We seek the biaxial strain in the (0001) plane at which the minimum direct gap of MoSeS (P-6m2) comes to 0.96 eV, within 0.01 eV. Each run is a calculation with PBE+D3(BJ) in GPAW. Runs are possible at -0.75, 0, +0.75 and +1.5 % and at no other setting.

Starting at +0.75 %, we obtain 0.77 eV. The result lies below the target. A single run cannot reveal the trend, so the next run is at −0.75 %. The value there is 0.95 eV. The result falls within the tolerance around the target. The search is complete after two runs.